### Tuning the transverse strain of Zr3TaAl2C2 (P3m1) by strain along [0001] under uniaxial stress

Using VASP 6.6.1 with r2SCAN, we searched for the strain along [0001] under uniaxial stress that brought the transverse strain of Zr3TaAl2C2 (P3m1) to -0.355 %, within a tolerance of 0.040 %. Only the settings -1.5, -0.75, +0.75 and +1.5 % were available for the calculations.

The search began at -0.75 %, which gave 0.202 %. The value obtained so far was too high. Since a crystal that is stretched in one direction usually shrinks across it, the search moved to +0.75 %, which gave -0.198 %. Drawing a straight line through the last two points gave an estimate of about +1.34 %. The nearest available setting was +1.5 %, which gave -0.382 %. The target of -0.355 % was thus met within the tolerance, and no further runs were made.